The task was to find the pressure that brought the band gap of TiAl2PbO6 (I-42m) to 0.732 eV, within 0.020 eV. Calculations were done with PBE in Quantum ESPRESSO. Only the settings 0, 5, 10, 15 and 20 GPa were accessible to the calculations.

Starting at 0 GPa, we obtained 0.999 eV.

Because the first run, at an extreme setting, already gave a value that was too high, the search could only move in one direction. 5 GPa came next and gave 0.879 eV.

Following a straight line through the previous two runs to about 11.1 GPa, we ran at the nearest setting, 10 GPa, and obtained 0.792 eV.

A linear estimate from the last two runs put the target near 13.4 GPa, so we ran at 15 GPa, the closest setting available. It gave 0.726 eV.

This met the target of 0.732 eV within the tolerance after four runs in total.